## Finding the strain along [100] under uniaxial stress that gives Ba2ScTaO6 (Pmm2) the wanted volume per atom

The task here is to find the strain along [100] under uniaxial stress at which Ba2ScTaO6 (Pmm2) has a volume per atom of 14.56 Å³, allowing 0.02 Å³ either way. The calculations use PBE in GPAW 26.7.0. For this question, I am limited to -3, -1.5, 0, +1.5 and +3 %.

A run at 0 % comes first, and it yields 14.40 Å³. My result is too low at this point. Since stretching a crystal usually gives it more volume, the next setting should be +3 %. It gives 14.61 Å³. Since the results at 0 % and +3 % fall on either side of the target, I go to +1.5 %, between the two, and obtain 14.50 Å³. The search ends without a match. +1.5 % and +3 % are neighbouring settings whose results bracket 14.56 Å³, yet both miss the tolerance. I report +3 % as the closest, at 14.61 Å³, and a linear interpolation puts the target near +2.3 %.

The table below lists all the runs I have just described, in the order in which I made them.

```
strain (%),volume per atom (Å³)
0,14.40
3,14.61
1.5,14.50
```